## Search among crystals that contain germanium for a crystal with a given volume per atom

Calculations with PBEsol in the unnamed code were run on one candidate at a time to find which of 13 crystals that contain germanium had a volume per atom of 22.1 Å³, within 0.6 Å³.

For each candidate, the mean atomic mass was known beforehand:

```
candidate	structure	mean atomic mass (u)
Si6Ge3Sn2C	P1	53
Si6GeC5	P31m	25
Ge3Pb	P-4m2	106
CaCo2Ge2	I4/mmm	61
BaZr2GeO6	Pmm2	49
Si2GeN4	P2_1/m	26
ZnCu2GeTe3Se	P1	91
Mg3ZnGe2O8	R-3m	29
NbSi3Ge2C2	P3m1	43
CsGeI3	R3m	117
CuGe2As3	Cc	72
CoPdGe2	Pmc2_1	78
RuGe	C2/m	87
```

Candidates were picked using a trend seen in earlier results for crystals that contain germanium, where those with a higher mean atomic mass mostly showed a larger volume per atom.

1. Starting with Mg3ZnGe2O8, the result was 10.2 Å³.
2. Being too low, the value called for a crystal with a higher mean atomic mass. CuGe2As3, at 72 u, was chosen and gave 21.8 Å³.

This crystal was within the tolerance of the target, and the search ended after two runs.